The task is to find, among 11 crystals that contain tantalum, one whose volume per atom is 15.0 Å³ within 0.2 Å³. Calculations use LDA in Quantum ESPRESSO 7.5, one crystal at a time. The mean atomic mass of each candidate is already known:

| candidate | structure | mean atomic mass (u) |
|---|---|---|
| HfTaAl4 | F-43m | 77.89 |
| TaAgO3 | Fd-3m | 67.36 |
| TaO | Pm-3m | 98.47 |
| TaAl | P4/mmm | 103.97 |
| Ta2PtW | P4/mmm | 185.20 |
| TaMo | CsCl type | 138.45 |
| NaLiTa2O6 | R3 | 48.78 |
| HfTaCN | R3m | 96.36 |
| TaSiAs | P4/nmm | 94.65 |
| TaVO4 | Pmn2_1 | 49.31 |
| Zr2HfTaNb4W4 | Pmm2 | 137.41 |

Among crystals that contain tantalum, a higher mean atomic mass has mostly gone with a larger volume per atom in earlier results, and the choice follows this.

First: HfTaAl4, with a volume per atom of 15.7 Å³.

Above the target. A lower mean atomic mass is tried with TaVO4 (49.31 u), which gives 10.5 Å³.

A linear estimate gives a mean atomic mass of about 74.04 u. The closest remaining candidate is TaAgO3, at 67.36 u, with 13.6 Å³.

No match found. The expected mean atomic mass runs from 67.36 u to 77.89 u, based on the results so far and the search rule. No untried candidate lies in this interval. The nearest result was that of HfTaAl4, at 15.7 Å³.